At which biaxial strain in the (0001) plane does the minimum direct gap of TiSiC2 (P6_3mc) reach 0.84 eV, within 0.01 eV? Calculations with PBEsol in GPAW answer this. Only the settings -1.5, 0, +1.5 and +3 % are available for calculation.

Starting at 0 %, we get 1.00 eV. That is too high, and one run does not show which way to go, so we try +3 %. It gives 1.10 eV.

The result moved away from the target, so we go the other way, to -1.5 %, which returns 0.84 eV. That is within the tolerance, so the search stops here.